Calculations with LDA in the unnamed code were used to determine the biaxial strain in the (100) plane for which Ba2HfTiO6 (P4/mmm) reaches a minimum direct gap of 1.887 eV, within 0.004 eV. Calculations are available only at 0, +0.75, +1.5 and +2.25 %, so the answer is limited to these settings.

At 0 %, the starting point, the result is 1.918 eV.

With the first run at an extreme setting giving too high a value, there was only one way to go, and +0.75 % was run next, giving 1.889 eV.

The result falls within the tolerance, so no further runs are needed. In total the search took two runs.